# Finding the uniaxial strain along x at which ZnO (wurtzite) reaches a target pressure

The aim is the uniaxial strain along x at which ZnO (wurtzite) has a pressure of 3.32 GPa, to within 0.20 GPa. Calculations use PBE in the unnamed code. Only the settings -3, -2.4, -1.8, -1.2 and −0.6 % are available for calculation, and no values in between can be run.

At −0.6 %, the first calculation gives 0.78 GPa.
It is known that stretching a crystal lowers the pressure in it. Because the current value is too low, the next run used −1.8 % and obtained 2.41 GPa.
A linear estimate puts the target at roughly −2.47 %, so the next run is at −2.4 %, the closest setting. It gives 3.25 GPa.
That meets the target: at −2.4 %, the result is 3.25 GPa, after three runs.